Goal: find the pressure that brings the density of Si3GeC2 (Cm) to 3.991 g/cm³, give or take 0.020 g/cm³. Method: PBEsol, code: VASP. Calculations can be done at 0, 3, 6 and 9 GPa, and at no other setting.

The first run, at 0 GPa, gives 3.620 g/cm³. The current result is too low. It helps to recall that pressure raises the density. Following that, we moved to 3 GPa, with a result of 3.918 g/cm³. Right direction, too small a step. So we continue to 6 GPa and get 3.998 g/cm³. That meets the target of 3.991 g/cm³ within the tolerance, so no further runs are needed.